# Matching a wanted minimum direct gap across crystals that contain nitrogen

Among 13 crystals that contain nitrogen, we look for one with a minimum direct gap of 1.79 eV, to within 0.10 eV. Candidates are calculated one after another with vdW-DF2 in SIESTA. The structures used here come from an earlier relaxation with PBEsol. Known values of the mean atomic mass for the candidates are listed here.

| candidate | mean atomic mass (u) |
|---|---|
| Hf3Ge3N8 (R3) | 61.8 |
| Si3Ge3N8 (P-6) | 29.6 |
| LiBeN (P2_1/c) | 10.0 |
| Sn3N4 (Fd-3m) | 58.9 |
| Ge3Sn3N8 (R3) | 49.0 |
| Zr3Si3N8 (P-6) | 33.6 |
| GaInN2 (Cm) | 53.1 |
| NaLi2AgH8N4 (C2) | 13.1 |
| KBeN (Cmce) | 20.7 |
| GaAlN2 (P3m1) | 31.2 |
| BeCuN (P2_1/c) | 28.9 |
| ScInN2 (P3m1) | 46.9 |
| Y2Sc4InN7 (I4mm) | 40.8 |

Among crystals that contain nitrogen, a higher mean atomic mass mostly goes with a smaller minimum direct gap, as earlier results show. The search uses this to pick candidates.

The calculation for Sn3N4, the first candidate, gives 0.45 eV.

The value falls short of the target. A crystal with a lower mean atomic mass is next, Y2Sc4InN7 with 40.8 u, and it gives 0.26 eV.

The rule of thumb fails for Y2Sc4InN7, whose result moved away from the target. The mean atomic mass is therefore not the only thing that counts. I need a higher value, so I go to a crystal with a lower mean atomic mass. For KBeN, with 20.7 u, I get 1.73 eV.

That meets the tolerance. The search ends here after three runs.